Finding a crystal of a chosen maximum zone-centre phonon frequency without LO shift among crystals that contain molybdenum

Which of 13 crystals that contain molybdenum has a maximum zone-centre phonon frequency without LO shift of 331.73 cm⁻¹, within 10.00 cm⁻¹? Candidates are calculated one after another with PBE+D3(BJ), run in VASP. Known mean nearest-neighbour distance of the candidates, from previous calculations:

| candidate | structure | mean nearest-neighbour distance (Å) |
|---|---|---|
| MoSeS | P-3m1 | 2.4441 |
| Mo4Se3S5 | P3m1 | 2.4429 |
| Mo2TeSe2S | P3m1 | 2.5222 |
| WMoS4 | P-3m1 | 2.4030 |
| WMoS2O2 | P-6m2 | 2.2328 |
| ZrMo2O8 | P-3m1 | 1.7916 |
| MoTeSe | P-6m2 | 2.6250 |
| MoSnSe4 | P-6m2 | 2.6428 |
| WMoTeSe3 | P3m1 | 2.5667 |
| W3MoTe2S6 | Pm | 2.4526 |
| WMoSeS3 | Cm | 2.4214 |
| MoPBr | P6_3mc | 2.4879 |
| WMoSe2S2 | Pm | 2.4437 |

Among crystals that contain molybdenum, a larger mean nearest-neighbour distance has mostly gone with a lower maximum zone-centre phonon frequency without LO shift in earlier results. The choice is guided by this. The first candidate is ZrMo2O8, with a maximum zone-centre phonon frequency without LO shift of 986.09 cm⁻¹. The value lies above the target. A larger mean nearest-neighbour distance is therefore sought, and WMoTeSe3, at 2.5667 Å, gives 342.99 cm⁻¹. A straight line through the last two results puts the target at a mean nearest-neighbour distance of about 2.5803 Å. Of those left, MoTeSe comes nearest (2.6250 Å) and gives 336.25 cm⁻¹. The crystal sought has been found.